A target volume per atom of 15.13 Å³, with a tolerance of 0.02 Å³, is set for Sc3InN4 (P-43m). The required biaxial strain in the (111) plane is located by calculations with PBE in VASP 6.6.1. Runs are possible only at the following settings: -1, -0.5, 0, +0.5 and +1 %.

At -0.5 %, a value of 14.89 Å³ is obtained in the first run. Because stretching a crystal usually gives it more volume, and the value so far is too low, the search was moved to 0 %. A value of 14.98 Å³ was found. A linear estimate from the last two runs places the target at about +0.83 %. The run is made at +1 %, the nearest available setting, and gives 15.16 Å³. The target is enclosed by the runs at 0 % and +1 %, so +0.5 % is calculated next and gives 15.07 Å³. Between the adjacent settings +0.5 % and +1 % the result passes 15.13 Å³, but neither run is within the tolerance. The search therefore ends with no setting found. 15.16 Å³, for +1 %, is the closest value, and a straight line between the two results reaches 15.13 Å³ at about +0.83 %.